The search described here concerns the shear strain between [1-100] and [11-20] at which the maximum zone-centre phonon frequency without LO shift of Nb3VC2 (P3m1) attains 666.0 cm⁻¹, allowing a deviation of 2.0 cm⁻¹. It relies on calculations with PBE, run in the unnamed code. The set of permitted settings comprises 0, +1.5, +3 and +4.5 % and nothing beyond these.

An initial calculation at +1.5 % yields 640.6 cm⁻¹. The result lies below the target. Since one run alone does not show which way to go, a further calculation follows at 0 %. It yields 626.2 cm⁻¹. Drawing a straight line through the two most recent runs gives an estimate of about +4.1 %. Of the available settings, +4.5 % lies nearest, and the run there gives 666.2 cm⁻¹. The target is thereby reached within the tolerance, and the search closes after three runs.

The table that follows lists each run in the order in which it was made.

```
strain (%)  max. phonon at Γ, no LO shift (cm⁻¹)
1.5                                        640.6
0                                          626.2
4.5                                        666.2
```